To find a crystal with a minimum direct gap of 1.8 eV (within 0.1 eV) among 10 crystals that contain antimony, I ran HSE06 calculations in PySCF 2.15.1, one candidate after another. I should mention that the crystal structures were relaxed beforehand with LDA, not with the method used here. The table below lists each candidate together with its mean atomic mass, known beforehand.

\begin{tabular}{lr}
\hline
candidate & mean atomic mass (u) \\
\hline
AlGaSbAs (P3m1) & 73.3 \\
Al3SbP2 (P3m1) & 44.1 \\
CuSbBr4 (P2/m) & 84.2 \\
CuSbCl4 (P2/m) & 54.5 \\
InSb (zinc blende) & 118.3 \\
In2SbP (P-4m2) & 95.6 \\
CuSbI4 (P2/m) & 115.5 \\
In4SbP3 (P-43m) & 84.2 \\
GaInSbAs (P3m1) & 95.3 \\
In2SbAs (P-4m2) & 106.6 \\
\hline
\end{tabular}

Among crystals that contain antimony, a higher mean atomic mass usually goes with a smaller minimum direct gap, at least in earlier results. That steered which candidates I picked.

I started with InSb, which came out at 0.4 eV. Since the result is below the target, I picked CuSbCl4, whose mean atomic mass is lower, at 54.5 u. It came out at 1.8 eV. So this is the crystal in question, and the search ended after two runs.